Finding the thickness of a film with (10-10) faces that gives Na2Pt (P6_3/mmc) a chosen surface energy

At which thickness of a film with (10-10) faces does the surface energy of Na2Pt (P6_3/mmc) come to 0.52 J/m², within 0.01 J/m²? Calculations with PET-OMat-S in UPET answer this. Runs are available only at the following settings: 4.2, 8.5, 12.7 and 16.9 Å.

The search starts at 4.2 Å, which gives 0.37 J/m².

The search started at one end of the range of settings. That first value was too low, so the search has to head the other way. Trying 12.7 Å gives 0.46 J/m².

Going the same way a bit further, the run at 16.9 Å gives 0.52 J/m².

That is within the tolerance of the target, so the search ends after three runs in total.